The task: find the thickness of a film with (110) faces at which SiS2 (I-42d) has a mean nearest-neighbour distance of 2.105 Å, give or take 0.002 Å. Calculations with SevenNet-l3i5, run in SevenNet 0.13.0, will answer it. In this tutorial, the only settings we can run are 6, 8, 10 and 12 Å.

Our first try is at 6 Å, and it gives 2.062 Å. With the first run at the end of the range and its value too low, the settings on one side are all that is left. The run with 10 Å gives 2.097 Å.

Since the last step helped but did not go far enough, we continue to 12 Å, which yields 2.106 Å. Since this lies within the tolerance, no further runs are needed.